Screening films that contain hafnium for a target density of states near the Fermi level

This brief records a search among 13 films that contain hafnium for a density of states near the Fermi level of 1.117 states/eV per atom (tolerance 0.020 states/eV per atom). Each candidate is calculated in turn with the unnamed code at the r2SCAN level. The table below lists the mean nearest-neighbour distance of each candidate, taken from previous calculations.

```
candidate,crystal structure,film,mean nearest-neighbour distance (Å)
HfTiMo2Si4(100),C2/m,12.5 Å,2.4770
HfTa2NbC4(010),C2/m,7.9 Å,2.1512
HfWO4(010),Pmn2_1,9.8 Å,1.9573
ScZr3Hf4Si8(001),–,"12 Å, Sc at the surface",2.5449
HfCo4Ge6(001),I-42m,12.8 Å,2.3403
Hf2CuPt(110),P4/mmm,4.7 Å,2.6538
HfTaNbC3(010),Imm2,9.0 Å,2.1684
ZrHf2TiN4(010),C2/m,4.7 Å,2.0710
Hf3Si2(101),P4/mbm,6.4 Å,2.5970
HfTiSi2Ge2(110),F222,8.6 Å,2.5301
HfNbO4(001),I4_1/a,10.4 Å,1.9818
Hf4N3(100),I4/mmm,6.7 Å,2.1986
Th3HfNi4(100),–,"14 Å, Hf at the surface",2.6892
```

For films that contain hafnium, previous results indicate that the density of states near the Fermi level is mostly higher where the mean nearest-neighbour distance is larger. The choice of candidates is guided accordingly. Calculation begins with Hf4N3(100), which gives 0.515 states/eV per atom. The value lies below the target. Moving to a larger mean nearest-neighbour distance, the next choice is Hf2CuPt(110) (mean nearest-neighbour distance: 2.6538 Å), with the result 1.119 states/eV per atom. With this result inside the tolerance, the crystal is identified and the search stops.